In this part we want to find the biaxial strain in the (001) plane at which the density of WS3 (ReO3 type) reaches 4.527 g/cm³, within 0.020 g/cm³. To answer this we ran calculations with r2SCAN in VASP 6.6.1. Our choice was restricted to the settings we could actually run, which were 0, +1.5, +3 and +4.5 %.

The run at 0 % comes out at 4.577 g/cm³.
Our current value is too high. From physics we expect that stretching a crystal usually lowers its density. Following that, we chose +3 %, and it gave 4.364 g/cm³.
With the target between the values at 0 % and +3 %, the obvious next step is +1.5 %, which lies in between: 4.470 g/cm³.
Neither 0 % nor +1.5 % gets within the tolerance of the target, even though 4.527 g/cm³ lies between their results and no setting lies between them. The best we have is 0 % at 4.577 g/cm³. Interpolating linearly gives an estimate of about +0.7 %.